Which of the films with (11-20) faces that contain phosphorus has the wanted ionisation energy

Question: which of 10 films with (11-20) faces that contain phosphorus has an ionisation energy of 5.57 eV, within 0.02 eV? The ionisation energy is calculated with PBE in VASP 6.6.1, one candidate at a time. Known band gap, taken from earlier calculations, per candidate:

```
candidate          crystal structure   film  band gap (eV)
In5AsP4(11-20)                   R3m  8.5 Å            1.1
Ga3AsP2(11-20)                  P3m1  7.9 Å            1.2
B3SbP2(11-20)                   P3m1  6.8 Å            0.3
Al2In3As4P(11-20)                R3m  6.3 Å            0.5
GaAlP2(11-20)                    R3m  7.8 Å            1.4
Al5Sb2P3(11-20)                  R3m  8.2 Å            0.9
Ga2InSb2P(11-20)                P3m1  8.7 Å            0.9
In3AsPN(11-20)                  P3m1  4.0 Å            1.4
Al5As4P(11-20)                   R3m  6.0 Å            0.3
Al2AsP(11-20)                   P3m1  9.9 Å            1.7
```

Earlier results for films with (11-20) faces that contain phosphorus show that a larger band gap mostly goes with a higher ionisation energy. This guides the choice. Run 1 is Ga3AsP2(11-20). Its ionisation energy comes out as 5.22 eV. This is too low. The next candidate is GaAlP2(11-20), whose band gap is larger, at 1.4 eV. It gives 5.58 eV. That matches 5.57 eV. Search done after two runs.